What we set out to find was the strain along [010] under uniaxial stress that brought the density of CsAlTeSe (Fmmm) to 4.41 g/cm³ within 0.01 g/cm³, using optB88-vdW calculations in CP2K 2026.2. Only the settings -1.5, 0, +1.5 and +3 % are admissible for the calculations.

To begin with we ran at -1.5 %, and the result was 4.44 g/cm³.

Since stretching a crystal usually lowers its density, and our value was too high, we went to 0 % next. It came out at 4.41 g/cm³. That fell inside the tolerance, and we were done after two runs.